Among 10 crystals that contain phosphorus, the one with a band gap of 0.29 eV, within 0.04 eV, was sought by calculating one candidate after another with PW91 in FLEUR. Each structure entered these calculations after a prior relaxation with LDA. The candidates are listed below together with their mean atomic mass, known in advance.

```
candidate    structure  mean atomic mass (u)
AlP        zinc blende                  29.0
In2AsP           P-4m2                  83.9
Ga4SbP3          P-43m                  61.7
RbGaCuP2         P-4m2                  56.1
Ga3AsP2           P3m1                  57.7
GaInP2           P-4m2                  61.6
Al3AsP2           P3m1                  36.3
In3AsP2           P3m1                  80.2
Al2AsP           P-4m2                  40.0
Ga2AsP           P-4m2                  61.3
```

For crystals that contain phosphorus, previous results indicate that the band gap is mostly smaller when the mean atomic mass is higher, and the search made use of this.

For GaInP2, the first candidate, the calculated band gap is 1.08 eV.

Being too high, the result leads to In2AsP, a candidate with a higher mean atomic mass of 83.9 u. Its calculation gives 0.26 eV.

That matches 0.29 eV within the tolerance, so this crystal is the one being looked for.